For Ni (fcc), the strain along [111] under uniaxial stress giving a uniaxial stress of 2.70 GPa within 0.50 GPa is located with vdW-DF-cx calculations in SIESTA. Runs exist for -1.5, -0.75, +0.75 and +1.5 % and for no other setting.

We start at −1.5 %, which gives −4.63 GPa.

Because more stretching needs more tensile stress, a value that is too low calls for +0.75 %. This gives 3.01 GPa.

The target of 2.70 GPa is thus met within tolerance, after two runs.